A crystal with a maximum zone-centre phonon frequency without LO shift of 416 cm⁻¹, within 7 cm⁻¹, is sought among 14 crystals that contain zinc. One candidate at a time is calculated with Stillinger-Weber in LAMMPS 22 Jul 2025. Earlier calculations provide the bulk modulus for every candidate. The following table collects these values.

| candidate | structure | bulk modulus (GPa) |
|---|---|---|
| Zn3Hg3Te4Se2 | P3m1 | 49 |
| Zn4Te3Se | P-43m | 64 |
| ZnHg4Se5 | R3m | 55 |
| Zn2CdHg3Te6 | P3m1 | 46 |
| Zn6Te3SeS2 | P31m | 89 |
| Zn3Cd3SeS5 | Cm | 70 |
| ZnCd4Te3Se2 | R3m | 49 |
| ZnCd2HgS4 | P3m1 | 73 |
| Zn5Te2SeS2 | Imm2 | 83 |
| Zn5HgTe6 | Pm | 52 |
| Zn7Se3S4 | R3m | 84 |
| Zn2CdHgTe4 | Cm | 48 |
| ZnHg5SeS5 | P2 | 66 |
| Zn3Te2S | Cm | 85 |

Earlier results are available for crystals that contain zinc. They show that the maximum zone-centre phonon frequency without LO shift mostly rises with the bulk modulus, so a higher bulk modulus points to a higher maximum zone-centre phonon frequency without LO shift. This guides the selection.

The search starts with Zn4Te3Se, which gives 302 cm⁻¹. The value lies below the target. The next choice is Zn6Te3SeS2, with a higher bulk modulus of 89 GPa. It gives 412 cm⁻¹. The result agrees with the target of 416 cm⁻¹ within the tolerance. This crystal is the one looked for.